So here's the problem: of 10 crystals that contain indium, which one has a maximum lasting d-shell moment of 0.093 μB, to within 0.010 μB? We'll compute the maximum lasting d-shell moment one candidate at a time, with PBEsol+DMFT in w2dynamics 1.1.5 on the bands of Quantum ESPRESSO 7.5. We took the structures as relaxed with r2SCAN and then ran the calculations on them. The calculations assume a paramagnet at 600 K. Each candidate's maximum instantaneous d-shell moment is already known from earlier calculations, and the table shows them.

| candidate | structure | max. instantaneous moment of a d shell (μB) |
|---|---|---|
| Ti2In5 | P4/mbm | 1.704 |
| InAu2Pd | I-4m2 | 0.645 |
| VInO4 | P2/c | 1.454 |
| NbInO4 | P2/c | 1.355 |
| In3Ru2Pb | Pmmm | 1.456 |
| InNi2Cu | I4/mmm | 0.962 |
| InNi2Au | P4/mmm | 0.976 |
| InNi3Sn2 | P6/mmm | 0.959 |
| Ti3In | Cu3Au type | 1.698 |
| In3Ni2Ag | Cmmm | 0.960 |

We can lean on what is known for crystals that contain indium. There, those with a larger maximum instantaneous d-shell moment have mostly shown a larger maximum lasting d-shell moment, and this guides the choice. We start with Ti2In5, and its maximum lasting d-shell moment comes out at 0.411 μB. Too high. We go to a smaller maximum instantaneous d-shell moment and take InNi3Sn2, whose maximum instantaneous d-shell moment is 0.959 μB. That gives 0.036 μB. A linear estimate from the last two results points to a maximum instantaneous d-shell moment of roughly 1.072 μB. So we take InNi2Au, whose maximum instantaneous d-shell moment is 0.976 μB, and get 0.089 μB. This is close enough to the target of 0.093 μB, so the search can stop with this crystal.